## Finding the pressure at which NbCoO4 (Cmmm) reaches a set density

Question: which pressure gives NbCoO4 (Cmmm) a density of 6.057 g/cm³, within 0.020 g/cm³? It is answered by runs with PBEsol in VASP. Only the following settings are available: 0, 5, 10 and 15 GPa.

Starting at 0 GPa, the result is 5.952 g/cm³. So far the result is too low, and pressure raises the density. This points to 10 GPa as the next setting. It gives 6.174 g/cm³.

A straight line through the last two runs reaches the target at about 4.7 GPa. The nearest available setting is 5 GPa, which gives 6.067 g/cm³. This is within the tolerance, so the search ends here.